## Finding a crystal with a given surface energy among films that contain cadmium

Among 11 films that contain cadmium, we looked for a surface energy of 1.01 J/m², within 0.03 J/m². The surface energy was computed with MACE-MPA-0 in MACE 0.3.16 for one candidate at a time. Earlier calculations give the mean nearest-neighbour distance of every candidate. These values are listed below.

<table>
<tr><th>candidate</th><th>crystal structure</th><th>film</th><th>mean nearest-neighbour distance (Å)</th></tr>
<tr><td>MgZn2CdO4(010)</td><td>Amm2</td><td>7.8 Å</td><td>1.9449</td></tr>
<tr><td>Y2ZrCdO6(001)</td><td>P2_1/c</td><td>5.8 Å</td><td>2.0873</td></tr>
<tr><td>CdCoNiGe(110)</td><td>P4mm</td><td>4.0 Å</td><td>2.4957</td></tr>
<tr><td>Cd2AsCl(11-20)</td><td>P3m1</td><td>6.7 Å</td><td>2.6016</td></tr>
<tr><td>CdSb(010)</td><td>Pbca</td><td>8.4 Å</td><td>2.8281</td></tr>
<tr><td>MgCdSeS(11-20)</td><td>P3m1</td><td>16.7 Å</td><td>2.5054</td></tr>
<tr><td>CdSnSe2(110)</td><td>P4/mmm</td><td>11.6 Å</td><td>2.8074</td></tr>
<tr><td>Mg3Cd(111)</td><td>Cu3Au type</td><td>7.6 Å</td><td>3.1410</td></tr>
<tr><td>ZnCdSe2(11-20)</td><td>P3m1</td><td>8.4 Å</td><td>2.4955</td></tr>
<tr><td>AlInCdO4(11-20)</td><td>R3m</td><td>6.7 Å</td><td>1.9765</td></tr>
<tr><td>MgCd2Te3(11-20)</td><td>P3m1</td><td>4.7 Å</td><td>2.7700</td></tr>
</table>

We guided the choice by a trend seen in earlier results for films that contain cadmium. Those with a larger mean nearest-neighbour distance mostly show a lower surface energy.

MgCdSeS(11-20) was calculated first. It gives 0.35 J/m². To raise the result, we chose Y2ZrCdO6(001), whose mean nearest-neighbour distance is smaller (2.0873 Å). This gives 1.01 J/m². This is the crystal that was sought.